The question is which biaxial strain in the (110) plane brings the Fermi velocity of TaNbC2 (P4/mmm) to 8.652 ×10⁵ m/s, within 0.020 ×10⁵ m/s. Calculations with PBEsol in VASP answer it. Runs are possible only at -1.5, -0.75, 0, +0.75 and +1.5 %.

Run one is at -0.75 %. It gives 8.735 ×10⁵ m/s.

That is too high. The direction is not yet clear, so a second run follows at +0.75 %. It gives 8.580 ×10⁵ m/s.

A straight line through the last two results points to roughly +0.05 %. The next run uses 0 %, the nearest setting. It yields 8.660 ×10⁵ m/s.

This matches the target within the tolerance. The search ends here.